### Screening crystals that contain vanadium for a target shear modulus

Candidates from 9 crystals that contain vanadium are calculated one by one with PET-OMAD-S in UPET until one has a shear modulus of 20 GPa within 5 GPa.

The table lists the formation energy of each candidate from previous calculations.

```
candidate,structure,formation energy (eV/atom)
VAlRe2,F-43m,-0.1092
NbVIr6,Fm-3m,-0.5280
Ta2VMoC4,R-3m,-0.4355
VAl3,I4/mmm,-0.2685
TiVMoN3,P3m1,-1.1534
VAlC2,P3m1,0.1515
V6BC3,Amm2,-0.5998
Nb2V2WC5,R-3m,-0.3986
Li2HfV,Pmmm,0.4258
```

The choice uses the trend found earlier for crystals that contain vanadium: a higher formation energy mostly comes with a lower shear modulus.

1. The first candidate, NbVIr6, gives 202 GPa.
2. Since the result is too high, we turn to a higher formation energy and take Li2HfV (0.4258 eV/atom). It gives 21 GPa.

The search therefore ends here, with this crystal as the one sought.